The question for BaSrO2 (P4/mmm) is at which thickness of a film with (110) faces its minimum direct gap reaches 1.749 eV, within 0.020 eV. We are answering it with PBE+rVV10L calculations in VASP. The crystal structures were relaxed beforehand with PBE. For now, the set of settings we can run is limited to 5.4, 8.2, 10.9 and 13.6 Å.

We started at 5.4 Å and got 1.526 eV. A value that is too low from the very end of the range narrows things down to one side. Our next run therefore used 10.9 Å, and it returned 1.819 eV. The target sits between the values at 5.4 Å and 10.9 Å. A run at 8.2 Å, between those two, gives 1.743 eV. With that inside the tolerance, we can stop. The search used three runs altogether.

The runs above are summed up in the table that follows, in the order we ran them.

| thickness (Å) | minimum direct gap (eV) |
|---|---|
| 5.4 | 1.526 |
| 10.9 | 1.819 |
| 8.2 | 1.743 |